Finding the share of Sn replaced by Pb at which Sn (I4_1/amd) reaches a chosen volume per atom

The aim here is to find the share of Sn replaced by Pb at which the volume per atom of Sn (I4_1/amd) reaches 29.32 Å³, within 0.20 Å³. This is done with calculations using PBEsol in the unnamed code. It should be kept in mind that runs are possible only at 0, 25, 50, 75 and 100 %.

At 75 %, the first calculation gives 30.25 Å³.

Because the result is too high and the direction is not yet known, a second run is made at 100 %. This gives 31.20 Å³.

Following a straight line through the last two points, the target should be reached at about 51 %. At 50 %, the closest setting available, the result is 29.18 Å³.

This is within the tolerance of the target, so the search ends here.